Among 11 crystals that contain cobalt, one with a basal-plane product of resistivity and mean free path within 0.30 ×10⁻¹⁶ Ω m² of 11.11 ×10⁻¹⁶ Ω m² is sought. Calculations with PBE in VASP are run for one candidate at a time.

Listed below is the volume per atom of the candidates, as found in earlier calculations.

```
candidate,structure,volume per atom (Å³)
AlCoCu,P3m1,12.481
Fe2CoNi2,I4/mmm,11.391
AlCoCuPt,P4mm,12.953
Ti2AlCo,P4/mmm,14.691
FeCoNi2,P-3m1,11.068
TaCo2Cu,P4/mmm,12.707
LaCo2B2,I4/mmm,13.264
CoNiGe,P3m1,11.757
Co3Rh,R-3m,11.952
Co3NiRu,I4mm,11.720
AlCo,NiAs type,12.331
```

Among crystals that contain cobalt, a larger volume per atom has mostly gone with a larger basal-plane product of resistivity and mean free path in earlier results, and the search uses this as a guide.

The search begins with CoNiGe, which gives 9.69 ×10⁻¹⁶ Ω m².

Since the value is below the target, a candidate with a larger volume per atom is chosen: Co3Rh, at 11.952 Å³. Its result is 5.40 ×10⁻¹⁶ Ω m².

The result for Co3Rh moved away from the target, against the rule of thumb, so volume per atom is not all that counts. The search goes on. Since the value is below the target, a candidate with a larger volume per atom is chosen: LaCo2B2, at 13.264 Å³. Its result is 16.61 ×10⁻¹⁶ Ω m².

A linear estimate from the last two results gives a volume per atom of about 12.620 Å³. With 12.707 Å³, TaCo2Cu is the closest of the remaining crystals, and it yields 13.55 ×10⁻¹⁶ Ω m².

Drawing a straight line through the last two points, the target lies near a volume per atom of 12.263 Å³. The closest candidate left is AlCo, at 12.331 Å³, with a result of 10.83 ×10⁻¹⁶ Ω m².

Here the search is complete. This is the crystal that matches 11.11 ×10⁻¹⁶ Ω m².